The aim is to find the strain along [11-20] under uniaxial stress at which the volume per atom of Al2AsP (P3m1) comes to 21.813 Å³, within 0.008 Å³, using r2SCAN calculations in the unnamed plane-wave code. The accessible settings are limited to 0, +0.5, +1 and +1.5 %, and no intermediate values can be run.

The search starts at 0 %, which gives 21.700 Å³. Because stretching a crystal usually gives it more volume, a value that is too low indicates which side to search next. The choice is +1 %, giving 21.809 Å³. This meets the target of 21.813 Å³ within the tolerance, and no further runs are needed after two runs.